Finding the biaxial strain in the (001) plane that gives Fe (I4/mmm) a target density

At which biaxial strain in the (001) plane does the density of Fe (I4/mmm) reach 8.77 g/cm³, within 0.02 g/cm³? This is answered here by calculations with PBE in Quantum ESPRESSO. For reference, the available settings are -3, -2, -1 and 0 %, and no others.

At -1 %, the first calculation yields 8.59 g/cm³. The value so far is too low. Since stretching a crystal usually lowers its density, the next run moves to -2 %, which gives 8.70 g/cm³. A linear estimate from the last two runs puts the target near -2.6 %. The closest setting that can be used is -3 %, and it gives 8.81 g/cm³. Neither -3 % nor -2 % gives a result within the tolerance, although the target of 8.77 g/cm³ lies between them and they are neighbours. The closer of the two is -3 %, at 8.81 g/cm³. Linear interpolation puts the target at about -2.6 %.